### Selecting among crystals of space group R3m that contain sulfur by band gap

The question is which of 9 crystals of space group R3m that contain sulfur has a band gap of 0.31 eV, within 0.07 eV. The band gap is calculated with PBEsol in FLEUR, one candidate at a time. Before these calculations, the geometries were relaxed with r2SCAN. The table gives the known mean atomic mass of every candidate.

\begin{tabular}{lr}
\hline
candidate & mean atomic mass (u) \\
\hline
ZnAlPS & 38.8 \\
ZnAlAsS & 49.8 \\
GeSnSeS & 75.6 \\
Zn3Cd2TeS4 & 67.7 \\
Zn3Be2TeS4 & 47.0 \\
Na3SbSeS3 & 45.7 \\
AuSbS2 & 95.7 \\
Hg5TeSeS3 & 130.6 \\
ZnAlSbS & 61.5 \\
\hline
\end{tabular}

Earlier results for crystals of space group R3m that contain sulfur show that those with a higher mean atomic mass mostly have a smaller band gap, and this guides the choice of candidates.

First, Na3SbSeS3 is calculated, giving a band gap of 1.70 eV.

Since the result exceeds the target, the next choice is AuSbS2, whose mean atomic mass of 95.7 u is higher. It yields 0.00 eV.

The last two results, taken along a straight line, suggest a mean atomic mass of roughly 86.6 u. Among the candidates left, GeSnSeS with 75.6 u is the closest match and gives 0.29 eV.

The search therefore ends here, with this crystal as the one sought.